At which pressure does the lattice parameter b of ScHO2 (Cmc2_1) reach 12.235 Å, within 0.030 Å? We answer this with calculations using r2SCAN+D3(BJ) in VASP. One practical point before we go on: calculations can be done only at 0, 2, 4 and 6 GPa.

The first run, at 0 GPa, gives 12.779 Å. So far the value is too high. Here some physics helps: pressure usually shortens the lattice parameters. Following that, we try 4 GPa and get 12.389 Å. Following a straight line through the last two runs, the target should be at about 5.6 GPa. So we try 6 GPa, the nearest available setting, and get 12.223 Å. Good, that lies within the tolerance of the target value. The search ends here.